## Notes on biaxial strain in the (10-10) plane and the target density of HgS (P3_221)

Question: at which biaxial strain in the (10-10) plane does the density of HgS (P3_221) reach 8.24 g/cm³, within 0.01 g/cm³? Calculations with PBE+D3(BJ) in VASP 6.6.1 are used to find out. The available settings are -2.25, -1.5, -0.75 and 0 %, and no others can be run.

First run at 0 %: 8.11 g/cm³.

So far the value is too low. Known from physics: stretching a crystal usually lowers its density. Next run uses -1.5 % and gives 8.25 g/cm³.

Target reached, and the search ends after two runs.

An interpolated estimate for exactly 8.24 g/cm³ is about -1.393 %.